Finding the strain along [0001] under uniaxial stress at which Cd4HgS5 (P3m1) reaches a target density

At which strain along [0001] under uniaxial stress does the density of Cd4HgS5 (P3m1) reach 5.45 g/cm³, within 0.01 g/cm³? Calculations with Stillinger-Weber in LAMMPS answer this. Runs can only be done at -1.6, -0.8, 0, +0.8 and +1.6 %. Nothing in between is available.

The first run, at +1.6 %, gives 5.36 g/cm³. So far the result is too low. It is known that stretching a crystal usually lowers its density. This points to 0 % as the next setting, and it gives 5.41 g/cm³. A straight line through the two latest runs crosses the target at about -1.28 %. The run at -1.6 %, nearest to this, gives 5.45 g/cm³. This meets the tolerance, which ends the search after three runs.